BLYP calculations with VASP 6.6.1 locate the volume per atom giving B (diamond) a pressure of 16.8 GPa (tolerance 2.0 GPa). The accessible settings are restricted to 7.517, 7.859, 8.2, 8.542, 8.884 and 9.225 Å³.

A first calculation at 8.2 Å³ yields 7.2 GPa. Because a smaller volume means a higher pressure, a value that is too low points to 7.517 Å³. It gives 26.3 GPa. The linear estimate is about 7.86 Å³. Its nearest available setting, 7.859 Å³, returns 15.9 GPa. This satisfies the tolerance, and the search is complete after three runs.

Runs are summarized below in the sequence in which they were carried out.

| volume per atom (Å³) | pressure (GPa) |
|---|---|
| 8.2 | 7.2 |
| 7.517 | 26.3 |
| 7.859 | 15.9 |